Among 10 crystals of space group Cm that contain oxygen, one with a minimum direct gap of 4.489 eV is sought. The tolerance is 0.100 eV. Calculations run one by one with VASP 6.6.1 and G0W0@PBE. The crystal structures had been relaxed beforehand with PBE.

The mean atomic mass of each candidate is already known. The table lists it.

| candidate | mean atomic mass (u) |
|---|---|
| SiGeN2O | 28.9 |
| Y2HfTiO7 | 46.9 |
| TaNbO5 | 50.6 |
| Y2SiGeO7 | 35.5 |
| YGa2InO6 | 43.9 |
| Sc2SiGeO7 | 27.5 |
| AlGa3O6 | 33.2 |
| BaSrTi2O6 | 41.7 |
| TaNbAl2O8 | 38.0 |
| HfIn2GeO7 | 53.9 |

For crystals of space group Cm that contain oxygen, the mean atomic mass and the minimum direct gap tend to move in opposite directions. A higher mean atomic mass usually means a smaller minimum direct gap. The search uses this pattern.

1. The calculation for SiGeN2O comes first. Its minimum direct gap is 5.339 eV.
2. This is above the target. The next candidate should have a higher mean atomic mass. The choice is Y2SiGeO7 (35.5 u), which gives 6.523 eV.
3. The result for Y2SiGeO7 moved away from the target. This runs against the rule of thumb. So the mean atomic mass is not all that counts. The search goes on. We are above the target and go to a higher mean atomic mass: the calculation for TaNbO5, with a mean atomic mass of 50.6 u, yields 4.462 eV.

This is the crystal sought. The search stops after three runs.